Which biaxial strain in the (001) plane brings the minimum direct gap of Mo2Se3S (Pmn2_1) to 1.345 eV, within 0.007 eV? Calculations with r2SCAN+D3(BJ), done in VASP, settle this. The choice of setting is limited to -2.4, -1.6, -0.8 and 0 %.

At 0 %, the first run gives 1.382 eV. The first run used a setting at one end of the range. Its value was too high. Only settings on one side remain. The next run uses -0.8 %. It gives 1.341 eV. This is within the tolerance. The search ends.